For SnO (litharge), the biaxial strain in the plane normal to [001] is to be found at which the pressure equals 0.4 GPa within 0.1 GPa. To this end, a series of calculations is performed in the unnamed code with PBE+D3(BJ). Runs were possible at -0.73, -0.38, +1.21 and +1.8 % only, and the discussion below is confined to these settings.

The search begins at -0.73 %, where the result is 0.8 GPa. At +1.21 %, the calculation gives -1.3 GPa. This setting was selected because the preceding value was too high and because stretching a crystal lowers the pressure in it.

The straight line defined by the last two results crosses the target at roughly -0.36 %. The run at -0.38 %, the nearest setting, gives 0.4 GPa. This is sufficiently close to the target value of 0.4 GPa, and the search ends here.